For Hf2Ti5NbSi8 (Pmm2), we look for the biaxial strain in the (010) plane at which the density comes to 6.02 g/cm³, within 0.01 g/cm³. Each run is a calculation with MACE-MPA-0 in MACE. Calculations are available only at the following settings: -2.4, -1.2, 0, +1.2 and +2.4 %.

We start at −2.4 % and obtain 6.21 g/cm³. The value so far is too high. Since stretching a crystal usually lowers its density, the next setting should lie on the side this indicates, so we try 0 %. It gives 6.08 g/cm³. From a straight line through the two most recent results, the target lies at about +1.1 %. So the next run is at +1.2 %, the nearest available setting. It gives 6.01 g/cm³. With this, the target of 6.02 g/cm³ is met within the tolerance, and the search is complete.